The task is to find, among 17 films with (010) faces, a crystal whose electron affinity is 1.810 eV to within 0.100 eV. Each candidate is calculated separately using VASP with r2SCAN. Earlier calculations already provide the band gap of each candidate. I list these values here.

\begin{tabular}{lrrr}
\hline
candidate & crystal structure & film & band gap (eV) \\
\hline
LiInSe2(010) & Pna2\_1 & 4.2 Å & 2.69 \\
ScInN2(010) & Pmc2\_1 & 12.2 Å & 1.46 \\
Ta2O5(010) & Cmmm & 19.7 Å & 1.39 \\
Sr3As4(010) & Fdd2 & 4.4 Å & 1.31 \\
PbO2(010) & Pbcn & 14.8 Å & 0.38 \\
Ga3InAs2P2(010) & Cm & 6.0 Å & 0.67 \\
CaF2(010) & Pmc2\_1 & 16.7 Å & 6.46 \\
MgZn2CdS4(010) & Cm & 9.8 Å & 2.95 \\
Al2Se3(010) & Cc & 6.7 Å & 2.56 \\
SrSnS2(010) & P2\_1/c & 17.5 Å & 1.87 \\
ZnCu2GeSe2S2(010) & Pmn2\_1 & 13.2 Å & 0.92 \\
AlIn2P3(010) & Cc & 3.5 Å & 2.56 \\
Ag2S(010) & Cmcm & 6.9 Å & 2.12 \\
AlGa2As3(010) & Imm2 & 6.0 Å & 0.57 \\
AlGa2As2P(010) & Cm & 7.9 Å & 1.45 \\
YSc2In2N5(010) & Imm2 & 4.6 Å & 1.35 \\
Cu2SnS3(010) & Cc & 11.6 Å & 0.32 \\
\hline
\end{tabular}

Among films with (010) faces, earlier results show that a larger band gap mostly goes with a smaller electron affinity. I let this guide which candidate to try.

The first candidate is Ta2O5(010), with an electron affinity of 4.479 eV.

The value is above the target. I therefore chose MgZn2CdS4(010), with its larger band gap of 2.95 eV, and got 3.474 eV.

Above target, so the next candidate is CaF2(010), with a larger band gap of 6.46 eV. It gives 1.820 eV.

This is the crystal I was looking for, so the search ends after three runs.